# Finding the share of V replaced by Sn at which V3MoO8 (Immm) reaches a given density

At which share of V replaced by Sn does the density of V3MoO8 (Immm) come to 6.23 g/cm³, to within 0.07 g/cm³? We answer this question with PBEsol calculations in VASP. Only the settings 0, 33.3, 66.7 and 100 % may be used for runs. Intermediate values are not accessible.

The first run, at 33.3 %, gives 5.72 g/cm³. This is too low. With a single run the direction is not yet known, so a second run is made at 66.7 %. It gives 6.23 g/cm³. This agrees with the target within the tolerance, and the search concludes.